## Locating the biaxial strain in the (0001) plane that yields a desired volume per atom for SiGe3 (P6_3mc)

At which biaxial strain in the (0001) plane does the volume per atom of SiGe3 (P6_3mc) reach 21.85 Å³, within 0.04 Å³? We answer this with PBEsol calculations in GPAW. Only the settings -2.4, -1.6, -0.8 and 0 % are admissible for the calculations.

At 0 %, the initial calculation yields 22.14 Å³.

The value obtained so far is too high. It is known that stretching a crystal usually gives it more volume, so the search moves to -0.8 % and obtains 21.85 Å³.

The result is close enough to the target of 21.85 Å³, so no further runs are needed.